I tried to identify which of 10 crystals of space group P3m1 that contain selenium has an elastic constant C11 matching 91 GPa within 1 GPa. For this I ran PET-OMAD-S calculations in UPET, one candidate at a time. For each candidate, the mean nearest-neighbour distance is known from earlier calculations, as shown in the following table.

| candidate | mean nearest-neighbour distance (Å) |
|---|---|
| BeCd2Te2Se | 2.572 |
| Mg2Zn3CdSe5S | 2.478 |
| Zn4TeSe2S | 2.422 |
| ZnCd2Se3 | 2.536 |
| CuBSe2 | 2.111 |
| Zn3CdSeS3 | 2.367 |
| Zn3CdSe4 | 2.462 |
| Mg3Pb3SeS5 | 2.739 |
| Mg2Cd4Se5S | 2.580 |
| Mg2Zn2Cd2Se5S | 2.507 |

Among crystals of space group P3m1 that contain selenium, a larger mean nearest-neighbour distance mostly goes with a lower elastic constant C11, according to earlier results. This helped me decide which candidate to try.

The search started with Mg2Cd4Se5S, whose elastic constant C11 turned out to be 69 GPa.

To bring the result up, I went to Zn3CdSeS3, which has a smaller mean nearest-neighbour distance (2.367 Å). Its result was 101 GPa.

The straight line through the two most recent results meets the target at a mean nearest-neighbour distance of about 2.434 Å. The nearest candidate still left was Zn4TeSe2S (2.422 Å), which gave 97 GPa.

A linear estimate from the last two results pointed to a mean nearest-neighbour distance of about 2.505 Å. I picked Mg2Zn2Cd2Se5S, with 2.507 Å, as the closest remaining crystal and obtained 75 GPa.

Using the last two results for a linear estimate, I expected the target at a mean nearest-neighbour distance of about 2.445 Å. Among the remaining crystals, Zn3CdSe4 with 2.462 Å was the nearest, and its result was 87 GPa.

In the end, the search gave no crystal in the range I needed. My results and the search rule placed the wanted mean nearest-neighbour distance between 2.422 Å and 2.462 Å, and none of the candidates still open to me has a value there. The nearest result I obtained belongs to Zn3CdSe4, with 87 GPa.